Target: a band gap of 5.23 eV, within 0.10 eV. Candidates: 10 crystals of 5 elements. Method: mBJ in VASP, one candidate per run. The crystal structures were relaxed beforehand with r2SCAN. The mean atomic mass is already known for every candidate:

```
candidate      structure  mean atomic mass (u)
Mg2GeSnAs3P           P1                    62
Zn2Cd2TeSeS2        Amm2                    78
LaAgPbTeO6         F-43m                    68
Sc4AlGaIn2N8        Fmm2                    39
BaSrZrSnO6           I-4                    53
MgZn2GaInO6           Pm                    40
MgAlInTe2S2           C2                    69
Li2ZnGeTe2Se2         P1                    71
SrCaTaGaO6           I-4                    47
AlGaTeSeS             Cc                    67
```

The choice draws on earlier results for crystals of 5 elements: there, a higher mean atomic mass usually comes with a smaller band gap.

The first candidate is Zn2Cd2TeSeS2, with a band gap of 1.92 eV. Below the target. Next is SrCaTaGaO6, whose mean atomic mass is lower at 47 u, giving 5.45 eV. The last two results, joined by a straight line, place the target at a mean atomic mass of about 49 u. BaSrZrSnO6, at 53 u, is nearest and gives 5.18 eV. With this result, the crystal sought is found after three runs.